A crystal with the chosen change in volume per atom among point defects in crystals that contain titanium

Goal: a change in volume per atom of −1.494 %, within 0.100 %, among 11 point defects in crystals that contain titanium. The change in volume per atom comes from rVV10 calculations in the unnamed plane-wave code, one candidate at a time.

Below, the candidates are listed with their distance to the site's neighbours, taken from earlier calculations.

| candidate | crystal structure | defect | mean distance to neighbours (Å) |
|---|---|---|---|
| Zr2TiWTe8 | P-1 | Sc-doped, cell of 36 atoms | 2.8931 |
| TiMoTe4 | P-6m2 | 11.1% V | 2.7610 |
| TiPBr | P3m1 | C-doped, cell of 27 atoms | 1.9730 |
| TiMoSe2S2 | P3m1 | F-doped, cell of 24 atoms | 2.2982 |
| Zr2TiSe4S2 | P3m1 | Ta-doped, cell of 36 atoms | 2.6360 |
| TiNbSe | P4/nmm | P-doped, cell of 24 atoms | 2.5304 |
| Ti4Te3Se3S2 | P3m1 | 6.25% Sb | 2.7992 |
| Ti3WTe8 | P-6m2 | As-doped, cell of 48 atoms | 2.5849 |
| HfTiSe2S2 | P3m1 | P-doped, cell of 24 atoms | 2.5543 |
| TiVSn2Se8 | Cm | I-doped, cell of 24 atoms | 2.9735 |
| TiSe5 | Cmcm | 3.33% Bi | 2.9506 |

For point defects in crystals that contain titanium, those whose distance to the site's neighbours is larger have mostly had a change in volume per atom that is larger as well, according to earlier results. That guides which candidate comes next.

1. Starting with I-doped TiVSn2Se8, the change in volume per atom is 3.276 %.
2. Since the value is too high, a smaller distance to the site's neighbours is needed. F-doped TiMoSe2S2 has 2.2982 Å and gives −1.768 %.
3. The value falls short, so I move to P-doped HfTiSe2S2, where the distance to the site's neighbours is larger (2.5543 Å). It gives −1.502 %.

The search is complete after three runs, since this crystal is the one that was looked for.